The goal is a refractive index of 1.722 for CsCaBr3 (cubic perovskite), within 0.004. We vary the share of Br replaced by Cl and calculate each setting with PBE in VASP. We pick the answer from 0, 16.7, 66.7, 83.3 and 100 %, because those are the only settings we can run.

We start at 100 % and get 1.643. Our first run sits at an extreme setting, and its value comes out too low. Only settings on one side remain, so we try 66.7 % next, which gives 1.671. A straight line through the last two points meets the target at roughly 6 %. At 0 %, the nearest setting, we get 1.725. That is close enough to the target of 1.722, and the search ends.